**Finding the biaxial strain in the (001) plane that gives Li3Ag (Fm-3m) a chosen Fermi velocity**

BLYP calculations in SIESTA 5.4.2 are used to find the biaxial strain in the (001) plane at which the Fermi velocity of Li3Ag (Fm-3m) equals 7.594 ×10⁵ m/s to within 0.002 ×10⁵ m/s. Runs are available at 0, +0.8, +1.6 and +2.4 % and at no other settings.

A first calculation at +2.4 % returns 7.687 ×10⁵ m/s. With the first run at a limit of the range and its value too high, the remaining choices all lie on one side. The run at +1.6 % yields 7.617 ×10⁵ m/s. The change was in the right direction but too small. Going further, to 0 %, gives 7.589 ×10⁵ m/s. The target is bracketed by the runs at 0 % and +1.6 %. A run at +0.8 %, in between, gives 7.595 ×10⁵ m/s. With this result inside the tolerance, we stop after four runs.